# Finding a crystal with a target maximum zone-centre phonon frequency without LO shift among crystals of space group R3

The question is which of 16 crystals of space group R3 has a maximum zone-centre phonon frequency without LO shift of 883 cm⁻¹, within 20 cm⁻¹. The maximum zone-centre phonon frequency without LO shift was calculated for one candidate at a time, with PBE in VASP. The mean nearest-neighbour distance of each candidate is known from earlier calculations and is listed below.

| candidate | mean nearest-neighbour distance (Å) |
|---|---|
| Mg2ZrSiO6 | 1.8945 |
| NaLiNb2S6 | 2.3788 |
| ScAl2GaO6 | 1.9167 |
| Al5InN6 | 1.9232 |
| Li2SnTeO6 | 1.9721 |
| ScAl5N6 | 1.9168 |
| Li2HfMoO6 | 1.9514 |
| LaYAlGaO6 | 2.0114 |
| Li2TiWO6 | 1.8905 |
| LuSc2AlO6 | 2.0060 |
| Ru4SiPb3 | 2.5295 |
| Fe2SnPbO6 | 2.0230 |
| TaNbH2O6 | 1.5606 |
| TaNbAg2O6 | 2.0326 |
| MgZnSn2O6 | 2.0601 |
| Cd2GeSnO6 | 2.0135 |

For crystals of space group R3, previous results indicate that the mean nearest-neighbour distance and the maximum zone-centre phonon frequency without LO shift tend to move in opposite directions: where the mean nearest-neighbour distance is larger, the maximum zone-centre phonon frequency without LO shift is mostly lower. This informs the order of candidates.

For the first candidate, ScAl5N6, the maximum zone-centre phonon frequency without LO shift comes out as 730 cm⁻¹. Too low, so Li2TiWO6 was next, as its mean nearest-neighbour distance of 1.8905 Å is smaller. The result was 883 cm⁻¹. This crystal is therefore the one that was sought.